Here the biaxial strain in the (0001) plane serves as the setting to be tuned. The goal is an in-plane stress of 5.4 GPa for Ni4Si3Ge (R3), within 0.7 GPa, as calculated with MACE-MPA-0 in MACE. Only the settings -3, -1.5, +1.5 and +3 % are accessible in the calculations.

A first calculation is made at -1.5 %. It yields -3.7 GPa.

The last result was too low. The correction follows from the fact that more stretching needs more tensile stress. The next run was made at +1.5 %. This gave 3.2 GPa.

Drawing a straight line through the last two points places the target near +2.5 %. At +3 %, the nearest setting, the result is 5.8 GPa.

The result meets the target of 5.4 GPa within the tolerance. No further run is needed, and the search ends after three runs.